**Search over biaxial strain in the (11-20) plane for a chosen mean nearest-neighbour distance in Pb2TeS (R-3m)**

The aim is to find the biaxial strain in the (11-20) plane at which the mean nearest-neighbour distance of Pb2TeS (R-3m) reaches 3.0196 Å, to within 0.0009 Å. The mean nearest-neighbour distance is calculated with PET-OMAD-S in UPET 0.3.1. Calculations are available only at the following settings: -0.5, 0, +0.5 and +1 %.

The first setting tried is 0 %, and the value there is 3.0369 Å.

As the result to date is too high, and because stretching a crystal usually moves its atoms apart, the search moves to -0.5 %. This gives 3.0196 Å. That is close enough to 3.0196 Å, and no further runs are made. In total two runs were needed.